Which of 11 crystals of space group R32 that contain oxygen has a density of 9.3 g/cm³, to within 0.2 g/cm³? The density is calculated with PBEsol in VASP, one candidate at a time.

Each candidate's mean atomic mass is available in advance, and the values are set out below.

```json
[
  {"candidate": "YInFe2O6", "mean atomic mass (u)": 41},
  {"candidate": "LiAgOs2O6", "mean atomic mass (u)": 59},
  {"candidate": "CaTiCo2O6", "mean atomic mass (u)": 30},
  {"candidate": "Na2SbNO6", "mean atomic mass (u)": 28},
  {"candidate": "CsBe2BO3F2", "mean atomic mass (u)": 28},
  {"candidate": "LiP2HO6", "mean atomic mass (u)": 17},
  {"candidate": "AlFeO3", "mean atomic mass (u)": 26},
  {"candidate": "BaHfAl2O6", "mean atomic mass (u)": 47},
  {"candidate": "GaFeO3", "mean atomic mass (u)": 35},
  {"candidate": "InFeO3", "mean atomic mass (u)": 44},
  {"candidate": "LaSc2AlO6", "mean atomic mass (u)": 35}
]
```

We are guided by earlier results for crystals of space group R32 that contain oxygen: within this group, a higher mean atomic mass mostly goes with a higher density.

Take YInFe2O6 first. Its calculated density is 6.6 g/cm³. Since the value is too low, we choose LiAgOs2O6, with a higher mean atomic mass of 59 u, and obtain 9.3 g/cm³. This is the crystal that meets the target of 9.3 g/cm³, and we stop after two runs.